# On the choice of biaxial strain in the (001) plane that gives NbW2MoTe3S5 (Pm) a desired volume per atom

The question here is at which biaxial strain in the (001) plane the volume per atom of NbW2MoTe3S5 (Pm) reaches 20.0 Å³, within 0.1 Å³, and calculations with rev-vdW-DF2 in VASP are used to answer it. The search is confined to the settings -3, -2, -1 and 0 %, since these are the only ones at which a run can be made.

The first run, at -2 %, gives 20.3 Å³.

It is known that stretching a crystal usually gives it more volume. With the current value too high, this fixes the side on which the search must continue, and the run with -3 % returned 20.0 Å³. That meets the target. The setting sought is -3 %, with a result of 20.0 Å³, found in two runs.